Finding the biaxial strain in the (0001) plane that gives Ga4Tl4Se5S3 (P3m1) a target mean nearest-neighbour distance

For Ga4Tl4Se5S3 (P3m1), the biaxial strain in the (0001) plane is varied until the mean nearest-neighbour distance reaches 2.560 Å within 0.002 Å. All runs use PBE+D3(BJ) in GPAW. Calculations can be performed at -2, -1, 0, +1 and +2 % only.

A first calculation at 0 % gives 2.557 Å.

+1 % is chosen next because the value is too low and stretching a crystal usually moves its atoms apart. The calculation returns 2.566 Å.

Between 0 % and +1 % the result passes the target of 2.560 Å, but both values stay outside the tolerance and no further setting is available. The best result is 2.557 Å, at 0 %. A straight line through the two results reaches the target at about +0.3 %.